### Finding the strain along [100] under uniaxial stress that gives HfVSe4 (Cmmm) a wanted maximum atomic spin moment

The task is to find the strain along [100] under uniaxial stress at which the maximum atomic spin moment of HfVSe4 (Cmmm) reaches 1.12 μB, within 0.01 μB. We answer it with PBEsol calculations in VASP 6.6.1. Here the available settings are 0, +1, +2 and +3 %, and results exist for no others.

The search opens with a run at +2 %, which gives 1.19 μB. The value is above the target, but one run alone does not show the direction, so we try 0 % next and obtain 1.32 μB. Taking the last two runs as points on a straight line puts the target at roughly +3.1 %. Running at +3 %, as near to that as the settings allow, gives 1.12 μB. Since this lies within the tolerance of the target value, we stop here, having made three runs in total.

For reference, all of these runs are collected in the following table in the order they were made.

```
strain (%)  max. spin moment of an atom (μB)
2                                       1.19
0                                       1.32
3                                       1.12
```